Calculations with MACE-MPA-0 in MACE are used to find the share of Sb replaced by As at which AlGa2In2Sb5 (Cm) has a density of 5.082 g/cm³, to within 0.008 g/cm³. The choice is limited to 0, 40, 60, 80 and 100 %, because runs were possible only at these settings.

The first run, at 40 %, gives 5.102 g/cm³. The value is too high. Since a single run does not show the direction, a second run follows at 0 %, giving 5.188 g/cm³. The last step led away from the target. Switching to the other side at 60 % gives 5.083 g/cm³. This meets the target within the tolerance, which ended the search.